Using PET-OMat-S in UPET, I search for the share of Co replaced by Rh that gives Co2Ru (CdI2 type) a volume per atom of 13.50 Å³, with a tolerance of 0.09 Å³. The available settings are 0, 25, 50, 75 and 100 %. I cannot run the calculation at any other value.

I start at 50 %, which gives 13.00 Å³. That is too low, and one run does not tell me which way to go, so I make a second run at 0 %. It gives 12.09 Å³. From the last two runs, a linear estimate gives roughly 77 %. I use 75 %, as close as the settings allow, and get 13.50 Å³. This meets the target: 75 % gives 13.50 Å³. I needed three runs.